### Which of the films that contain gold meets the minimum direct gap requirement

The goal is a minimum direct gap of 0.5 eV, within 0.1 eV, and the candidates are 10 films that contain gold. Calculations with PBE in GPAW are done for one candidate at a time. For each candidate, the mean nearest-neighbour distance has been calculated before. These values are collected in the table below.

| candidate | crystal structure | film | mean nearest-neighbour distance (Å) |
|---|---|---|---|
| KNa2AuO2(001) | Pnnm | 4.0 Å | 2.1742 |
| Au2S3(010) | Fdd2 | 10.8 Å | 2.3507 |
| RbAuBr3(010) | C2/m | 14.9 Å | 2.6883 |
| LaAuO2(11-20) | R-3m | 7.8 Å | 2.1006 |
| AlAuO2(10-10) | P6_3/mmc | 5.1 Å | 1.9245 |
| ScAuSn(110) | half-Heusler | 4.6 Å | 2.7287 |
| RbKAu2(110) | Heusler | 14.5 Å | 3.5002 |
| Ba2AgAuBi2(11-20) | P-6m2 | 5.0 Å | 2.9622 |
| InAuTe2(11-20) | R3m | 9.3 Å | 2.7359 |
| NaAuO2(100) | C2/m | 11.9 Å | 2.1469 |

The selection is guided by a trend seen in earlier results for films that contain gold: a larger mean nearest-neighbour distance mostly comes with a smaller minimum direct gap.

Starting with Ba2AgAuBi2(11-20), the calculated minimum direct gap is 0.7 eV. This is too high, so the next candidate has a larger mean nearest-neighbour distance: RbKAu2(110), whose mean nearest-neighbour distance is 3.5002 Å. It gives 0.6 eV. This is the crystal the search was looking for.